Selecting from crystals of space group Cm on the basis of minimum direct gap

Among 9 crystals of space group Cm, the aim is to find one with a minimum direct gap of 0.921 eV, within 0.040 eV, by calculating the minimum direct gap with r2SCAN+D3(BJ) in GPAW 26.7.0 for one candidate after another. The table below summarises the formation energy of the candidates, known from earlier calculations.

```
candidate    formation energy (eV/atom)
Al8Te2Se3S3                     −0.7712
BiSbTe3                         −0.1943
Sn2Se3S                         −0.4788
BiSb3Te3S3                      −0.2800
BiSbS3                          −0.3918
In4TeSeS2                       −0.6443
W2TeSe2S                        −0.5680
Ga2InTeSe2                      −0.5688
BiSbSe3                         −0.3513
```

Among crystals of space group Cm, a higher formation energy has mostly gone with a smaller minimum direct gap in earlier results, and this guides the search.

Calculated first, In4TeSeS2 gives 0.990 eV.

That is too high, so a crystal with a higher formation energy comes next: Ga2InTeSe2, whose formation energy is −0.5688 eV/atom. It gives 0.904 eV.

The crystal thus meets the target within the tolerance, and the search ended.